# A target density for MnFe2 (Cmmm): search over the biaxial strain in the (001) plane

The biaxial strain in the (001) plane is sought at which the density of MnFe2 (Cmmm) reaches 8.07 g/cm³, within 0.01 g/cm³. This is answered by calculations with PBE in VASP 6.6.1. Available settings: 0, +0.5, +1 and +1.5 %. No other settings can be run.

At 0 %, a first value of 8.23 g/cm³ is obtained. The present value is too high. The side to search is set by a known relation: stretching a crystal usually lowers its density. Accordingly +1 % is used. It yields 8.12 g/cm³. A straight line through the last two runs reaches the target at about +1.45 %. The nearest available setting is +1.5 %. It gives 8.07 g/cm³. The result is close enough to 8.07 g/cm³, and the search is complete.